**Strain normal to the plane of Al2GaAs3 (I-4m2) versus biaxial strain in the (001) plane: search for a target value**

We search for the biaxial strain in the (001) plane that brings the strain normal to the plane of Al2GaAs3 (I-4m2) to 1.415 %, within 0.200 %, using PBE calculations in VASP. Only the settings -2, -1, +1 and +2 % are accessible to the calculations.

The first run, at +1 %, gives −0.925 %. Because a crystal that is stretched in a plane usually gets thinner across it, a value that is too low points to the next setting, −2 %. It gives 1.800 %.

The results at −2 % and +1 % bracket the target. A run at −1 %, between them, gives 0.908 %. Settings −2 % and −1 % are neighbours, and their results lie on either side of the target, 1.415 %. Neither is within tolerance, so no setting qualifies. The closest result is 1.800 %, for −2 %, and a straight line between the two reaches the target at about −1.6 %.